### Target minimum direct gap for GaAgTeSe (P3m1): a search over thickness of a film with (11-20) faces

At which thickness of a film with (11-20) faces does the minimum direct gap of GaAgTeSe (P3m1) come to 0.862 eV, within 0.040 eV? Calculations with PBEsol, run in GPAW with local orbitals, are used to settle this. No runs can be made between the listed settings, which are 3.8, 5.8, 7.7 and 9.6 Å.

The search begins at 3.8 Å, where the calculation gives 1.717 eV. With the starting setting at the edge of what is available and its result above the target, the search can only proceed in one direction. It moves to 7.7 Å, where the calculation returns 1.190 eV. The last step moved the value in the right direction but not far enough, so the next run goes further, to 9.6 Å, and gives 0.881 eV. This result lies within the tolerance around the target of 0.862 eV, so the search stops here after three runs.

For reference, the runs described so far are listed below in the order in which they were performed.

```
thickness (Å)  minimum direct gap (eV)
3.8                              1.717
7.7                              1.190
9.6                              0.881
```